The question addressed here is at which pressure the minimum direct gap of HgS (P3_221) reaches 1.43 eV, within 0.02 eV, and calculations with Quantum ESPRESSO at the TPSS level are used to answer it. Before these calculations, all structures were relaxed using HSE06+D3. In practice this question can only be addressed at 0, 0.5, 1, 1.5 and 2 GPa, since these are the only settings at which runs are possible.

Starting at 0 GPa, one obtains 1.78 eV. A value that is too high at the very end of the range leaves only the settings on one side to be tried, and the search accordingly moved to 1 GPa, where the result was 1.55 eV.

Drawing a straight line through the last two points suggests roughly 1.52 GPa, so the run is made at the nearest setting, 1.5 GPa, which yields 1.44 eV. As this result falls within the tolerance around the target of 1.43 eV, the search stopped at this point.